### Setting the volume per atom of TaW2Mo (P2/m) with the biaxial strain in the (001) plane: a worked example

Our task concerns TaW2Mo (P2/m). We look for the biaxial strain in the (001) plane at which its volume per atom is 16.416 Å³, within 0.020 Å³. The calculations use EAM and run in LAMMPS 22 Jul 2025. Keep in mind that only a few settings are available. They are 0, +0.75, +1.5 and +2.25 %.

The first run is at 0 %. It gives 16.279 Å³. The current value is too low. Here the physics helps, since stretching a crystal usually gives it more volume. The next setting is therefore +1.5 %. It gives 16.569 Å³. Let us use a straight line through the last two results. It suggests about +0.71 %. The closest setting we can run is +0.75 %. The result there is 16.422 Å³. This value lies within the tolerance. The search ends after three runs.

Let us gather all the runs in one place. The table below shows them in the order they were made.

| strain (%) | volume per atom (Å³) |
|---|---|
| 0 | 16.279 |
| 1.5 | 16.569 |
| 0.75 | 16.422 |